The question is which strain along [0001] under uniaxial stress gives AuSn (NiAs type) a mean nearest-neighbour distance of 2.8645 Å, within a tolerance of 0.0010 Å. Each step is a calculation with rev-vdW-DF2, carried out in CP2K. Because runs can only be performed at -1, -0.5, 0, +0.5 and +1 %, the question comes down to choosing among these settings.

Starting at 0 %, the calculation returns 2.8708 Å.

So far the result is too high. Physics offers a guide here: stretching a crystal usually moves its atoms apart. Following that hint, the next run uses −1 % and yields 2.8570 Å.

On a linear estimate, the target lies at about −0.46 %. The nearest setting that can be used is −0.5 %, and it gives 2.8639 Å.

That is within the tolerance, so the search ends there, after three runs.